Using VASP with r2SCAN, we search for the pressure at which ZrHfO4 (P-4m2) reaches a lattice parameter c of 5.1660 Å, within 0.0060 Å. Calculations are available only at the following settings: 0, 2.5, 5 and 10 GPa.

The search begins at 10 GPa, where the result is 5.0868 Å. The value so far is too low. Since pressure usually shortens the lattice parameters, the next setting should lie on the side this indicates, so we try 5 GPa. It gives 5.1382 Å.

A linear estimate from the last two runs puts the target at about 2.3 GPa. The nearest setting we can use is 2.5 GPa, and it gives 5.1682 Å. This lies close enough to the target, and we stop here.